Screening of crystals of space group P4/nmm for a chosen value of the maximum zone-centre phonon frequency without LO shift

Using SevenNet at the SevenNet-0+D3(BJ) level, I search 10 crystals of space group P4/nmm for a maximum zone-centre phonon frequency without LO shift of 533 cm⁻¹, with a tolerance of 20 cm⁻¹, calculating one candidate at a time.

I start from the mean nearest-neighbour distance values of the candidates, known from earlier calculations and collected in the following table.

| candidate | mean nearest-neighbour distance (Å) |
|---|---|
| AgI | 2.87 |
| BaPbF4 | 2.41 |
| SrIF | 2.81 |
| CaPbF4 | 2.30 |
| KCdSb | 3.15 |
| SrPbF4 | 2.36 |
| LiInO2 | 2.00 |
| SrZnNF | 2.28 |
| RbKS | 3.17 |
| CsRbS | 3.27 |

In earlier results for crystals of space group P4/nmm, candidates with a larger mean nearest-neighbour distance mostly showed a lower maximum zone-centre phonon frequency without LO shift. I choose the next candidate accordingly.

CsRbS is calculated first and gives 182 cm⁻¹. Too low. A crystal with a smaller mean nearest-neighbour distance comes next, namely BaPbF4 at 2.41 Å, which gives 397 cm⁻¹. The result falls short of the target. I therefore choose LiInO2, whose mean nearest-neighbour distance is smaller at 2.00 Å, and obtain 692 cm⁻¹. A linear estimate from the last two points gives a mean nearest-neighbour distance of about 2.22 Å. I therefore calculate SrZnNF, with 2.28 Å the closest remaining, and get 535 cm⁻¹. This crystal is the one sought, as its value is close enough to 533 cm⁻¹ to meet the tolerance.